Task: find which of 13 crystals of space group P4/mmm that contain iridium has a Debye temperature of 299.6 K, within 5.0 K. The Debye temperature is calculated for one candidate at a time with PET-OMat-S in UPET.

Table of mean nearest-neighbour distances for all candidates, taken from earlier calculations:

| candidate | mean nearest-neighbour distance (Å) |
|---|---|
| NiIr3 | 2.637 |
| AlIrMo2 | 2.762 |
| Al2PtIr | 2.638 |
| Al2RhIr | 2.605 |
| Ag2PtIr | 2.741 |
| Ti2MnIr | 2.606 |
| PdIr | 2.751 |
| Co2AgIr | 2.656 |
| CoIr | 2.595 |
| TaIr | 2.811 |
| Fe2Ni2Ir5Si | 2.559 |
| CoIrSi4 | 2.355 |
| TiTaIr2 | 2.713 |

For crystals of space group P4/mmm that contain iridium, earlier results link a larger mean nearest-neighbour distance to a mostly lower Debye temperature. The next candidate is chosen on that basis.

Starting with Co2AgIr, the calculated Debye temperature is 324.7 K. Since the result is above target, TiTaIr2 is chosen for its larger mean nearest-neighbour distance of 2.713 Å. It gives 319.8 K. Above target. The next candidate, PdIr, has a larger mean nearest-neighbour distance of 2.751 Å and returns 357.7 K. Contrary to the guiding rule, PdIr is further from the target. Other factors besides mean nearest-neighbour distance are involved, and the search goes on. Since the result is above target, TaIr is chosen for its larger mean nearest-neighbour distance of 2.811 Å. It gives 301.1 K. That matches the target of 299.6 K, so this crystal is the one sought. The search is complete after four runs.